This part asks at which biaxial strain in the (001) plane the density of TaC (rock salt) comes to 14.82 g/cm³, with a tolerance of 0.03 g/cm³. To answer this, calculations were run with PBEsol in the unnamed plane-wave code. No settings other than -0.8, 0, +0.8 and +1.6 % can be used in the calculations.

The first run, at +1.6 %, gives 14.26 g/cm³. Because stretching a crystal usually lowers its density, and the value at this point is too low, it makes sense to move to 0 %. This run gave 14.64 g/cm³. From the last two runs, a straight line would reach the target near -0.76 %. Since the nearest available setting is -0.8 %, the next run uses it and gives 14.83 g/cm³. Since this lies within the tolerance, no further runs are needed.